The effective electron mass of crystals that contain scandium and the search for a wanted value

Which of 9 crystals that contain scandium has an effective electron mass of 0.597 mₑ, within 0.080 mₑ? To answer this, optB86b-vdW calculations are run in VASP 6.6.1 on one candidate after another. The geometries were taken from an earlier relaxation with PBE. The band gap of each candidate, known from earlier calculations, is listed in the table below.

<table>
<tr><th>candidate</th><th>structure</th><th>band gap (eV)</th></tr>
<tr><td>Sc2SiGeO7</td><td>Cm</td><td>4.36</td></tr>
<tr><td>KScZr2O6</td><td>Pmm2</td><td>2.97</td></tr>
<tr><td>ScIn3O6</td><td>R3</td><td>2.03</td></tr>
<tr><td>ScPb2BiO6</td><td>Imm2</td><td>1.47</td></tr>
<tr><td>Sc4GaN5</td><td>R-3m</td><td>0.39</td></tr>
<tr><td>Sc4GaN5</td><td>R3m</td><td>2.36</td></tr>
<tr><td>ScTaSi2O8</td><td>I-4m2</td><td>3.57</td></tr>
<tr><td>Sc4InN5</td><td>R-3m</td><td>0.48</td></tr>
<tr><td>YScSiGeO7</td><td>P1</td><td>4.48</td></tr>
</table>

Among crystals that contain scandium, earlier results show that those with a larger band gap mostly also have a larger effective electron mass. This trend guided the choice of candidates.

For Sc4GaN5 (R-3m), the first candidate, the effective electron mass is 0.319 mₑ. This is too low, so a crystal with a larger band gap is tried next: Sc4InN5, whose band gap is 0.48 eV. It gives 0.385 mₑ. The value falls short of the target, and the search therefore moves to a larger band gap. For ScPb2BiO6, with a band gap of 1.47 eV, the result is 0.646 mₑ. This crystal therefore meets the target of 0.597 mₑ, and no further candidates need to be examined.